We search 11 point defects in crystals that contain molybdenum for one with a change in volume per atom of 2.047 %, within 0.200 %. Each candidate is calculated in turn with PBE+D3(BJ) in the unnamed plane-wave code. The table below lists the distance to the site's neighbours of each candidate, taken from earlier calculations.

| candidate | crystal structure | defect | mean distance to neighbours (Å) |
|---|---|---|---|
| WMo3Se3S5 | Pm | V-doped, cell of 24 atoms | 2.3769 |
| Mo2TeSe3 | P3m1 | Sb-doped, −1.5% biaxial strain in the (0001) plane, cell of 54 atoms | 2.7349 |
| NbWMo2S8 | Cm | Bi-doped, cell of 24 atoms | 2.9377 |
| NbW2MoSe8 | P3m1 | Sb-doped, cell of 48 atoms | 2.6798 |
| WMoTe4 | P2_1/m | Cl-doped, cell of 24 atoms | 2.4715 |
| WMoSeS3 | P3m1 | 25% Bi | 2.6295 |
| TaMo3Se2S6 | Pm | N-doped, cell of 24 atoms | 2.0014 |
| NbMoS4 | P-6m2 | In-doped, cell of 24 atoms | 2.5768 |
| Nb2WMoS8 | Pmm2 | Sb-doped, cell of 48 atoms | 2.5723 |
| NbMo3S8 | P-6m2 | 12.5% P | 2.4186 |
| MoTe2 | P2_1/m | Se-doped, cell of 24 atoms | 2.5224 |

Earlier results for point defects in crystals that contain molybdenum show that those with a larger distance to the site's neighbours mostly have a larger change in volume per atom. This guides the choice of candidates.

The search begins with Sb-doped Nb2WMoS8. Its calculated change in volume per atom is 1.117 %. We need a higher value, so we choose Sb-doped NbW2MoSe8 with its larger distance to the site's neighbours of 2.6798 Å. It gives 2.037 %. This is the crystal we were after, which ends the search after two runs.